**Finding the pressure that gives Zr2Al2O7 (C2/m) a chosen density**

For Zr2Al2O7 (C2/m), the density should reach 4.62 g/cm³, within 0.02 g/cm³. The task is to find the pressure at which this happens. Each run is an r2SCAN calculation in VASP. We were limited to runs at 0, 4, 8 and 12 GPa.

At 8 GPa, the first run gives 4.52 g/cm³.

So far the result is too low. Since pressure raises the density, the next setting should be 12 GPa. The run with 12 GPa gives 4.63 g/cm³.

This value is close enough to 4.62 g/cm³. No further runs are needed.

An interpolation between the runs gives about 11.64 GPa for exactly 4.62 g/cm³.